We want to find the pressure at which Cs2AuBiBr6 (P4/mmm) has a lattice parameter c of 10.959 Å, within 0.030 Å. The runs are done with PBEsol in GPAW. Keep in mind that calculations are available only at 0, 1, 2, 3 and 4 GPa, so the answer has to be one of these settings.

We start at 4 GPa and obtain 10.861 Å.

So far the result is too low. Recall that pressure usually shortens the lattice parameters. Following that, we try 3 GPa next and obtain 10.974 Å.

This is within the tolerance, so the search stops here.